For Ge (diamond), which pressure gives a mean nearest-neighbour distance of 2.4438 Å within 0.0010 Å? Calculations with PBEsol in VASP answer this. Runs are possible at 0, 0.5, 1 and 2 GPa only.

Start at 0 GPa. Result: 2.4563 Å.

It is known that pressure usually brings the atoms closer together. The value is too high, so 0.5 GPa is the next setting. It gives 2.4503 Å.

By a straight line through the last two results, the target lies at about 1.04 GPa. Closest setting: 1 GPa. It gives 2.4444 Å.

The result is close enough to 2.4438 Å. The search ends here, after three runs.